In this section I try to find which of 15 crystals of three elements has an elastic constant C11 of 362.31 GPa to within 10.00 GPa, calculating the elastic constant C11 of one candidate after another with SevenNet-l3i5+D3(BJ) in SevenNet. The table below gives the mean nearest-neighbour distance for each candidate, taken from earlier calculations.

| candidate | structure | mean nearest-neighbour distance (Å) |
|---|---|---|
| HfRhP | half-Heusler | 2.55 |
| CaIn2Te4 | I-4 | 2.87 |
| In2SeS | P-6m2 | 2.59 |
| SiSnS4 | P-4m2 | 2.29 |
| Zn3Cd2Te5 | R3m | 2.69 |
| GdY2N3 | P-3m1 | 2.45 |
| Al5GaN6 | P31m | 1.89 |
| CdHgS2 | P3m1 | 2.55 |
| LuScF6 | P-3m1 | 2.15 |
| La5AlO9 | R3 | 2.17 |
| ScInN2 | P4/mmm | 2.28 |
| Zr2GeO6 | P-3m1 | 2.11 |
| Si4GeC5 | R3m | 1.89 |
| Al5GaN6 | R3 | 1.89 |
| Sn4SeS7 | P3m1 | 2.59 |

Previous results for crystals of three elements reveal a tendency for a larger mean nearest-neighbour distance to accompany a lower elastic constant C11, and the candidates were chosen with this in mind. The first calculation was done for CaIn2Te4, and the result is 49.46 GPa. The value is below the target, so the search moves to a candidate with a smaller mean nearest-neighbour distance. This is Zr2GeO6, whose mean nearest-neighbour distance is 2.11 Å, and it gives 314.27 GPa. As this is too low, a crystal with a smaller mean nearest-neighbour distance was needed, so Al5GaN6 (P31m) (mean nearest-neighbour distance of 1.89 Å) came next and gave 363.91 GPa. This is close enough to the target of 362.31 GPa, so this crystal is the one that was sought, found after three runs.